Using PBEsol in VASP, the density of states near the Fermi level of 10 crystals of space group P3m1 that contain iodine is calculated one at a time until one comes to 0.54 states/eV per atom, within 0.03 states/eV per atom. The table below lists the mean nearest-neighbour distance for each candidate, taken from earlier calculations.

| candidate | mean nearest-neighbour distance (Å) |
|---|---|
| Ni2PI | 2.233 |
| AgHgI2 | 2.847 |
| Hg2BiI | 2.937 |
| Cd2AsI | 2.761 |
| MnNiSbI | 2.629 |
| Hg2SbI | 2.893 |
| Hg2AsI | 2.791 |
| Mn2PI | 2.396 |
| FeNiSbI | 2.566 |
| Co2IN | 1.980 |

Earlier results for crystals of space group P3m1 that contain iodine show that those with a larger mean nearest-neighbour distance mostly have a lower density of states near the Fermi level, so I used that to guide the choice.

The first calculation, for Cd2AsI, gave 0.15 states/eV per atom. The result lies below the target. The next candidate was Mn2PI, with a smaller mean nearest-neighbour distance of 2.396 Å, and it gave 0.86 states/eV per atom. From the two latest results, a straight line suggests a mean nearest-neighbour distance of roughly 2.561 Å. Among the remaining candidates, FeNiSbI is closest with 2.566 Å. Its result was 1.01 states/eV per atom. Against the rule of thumb, FeNiSbI took the result further from the target. So the mean nearest-neighbour distance is only part of the picture, and the search continues. Since the result is above the target, I moved to a larger mean nearest-neighbour distance and took MnNiSbI (2.629 Å), which gave 0.54 states/eV per atom. Since that is close enough to 0.54 states/eV per atom, this crystal is the one the search was meant to find, and the search ends after four runs.